The target was a density of 4.981 g/cm³ for SrTiO3 (Amm2), within 0.009 g/cm³, reached by varying the strain along [001] under uniaxial stress. The calculations used r2SCAN in VASP. Runs were possible only at -3, 0, +1.5 and +3 %.

The search started at 0 %, which gave 5.077 g/cm³.

The last value came out too high. As stretching a crystal usually lowers its density, the appropriate side was clear, and +1.5 % produced 5.030 g/cm³.

A linear estimate from the last two runs put the target near +3.1 %. The run at +3 %, the closest setting available, gave 4.979 g/cm³.

The search stopped at +3 %, where the result of 4.979 g/cm³ met the target.